At what biaxial strain in the (010) plane does Te2H3C4NO (P-1) have a volume per atom of 13.925 Å³, within 0.040 Å³? Calculations with HSE06+D3(BJ) in the unnamed code answer this. Calculations are available only at the following settings: -2, -1, 0, +1 and +2 %.

At −2 %, the starting point, the result is 13.523 Å³. It is known that stretching a crystal usually gives it more volume. With the current value too low, the next run uses −1 % and yields 13.748 Å³. On a straight line through the previous two results the target falls at about −0.2 %. Running at 0 %, the nearest setting, gives 13.930 Å³. The search is complete after three runs, since the result lies within the tolerance.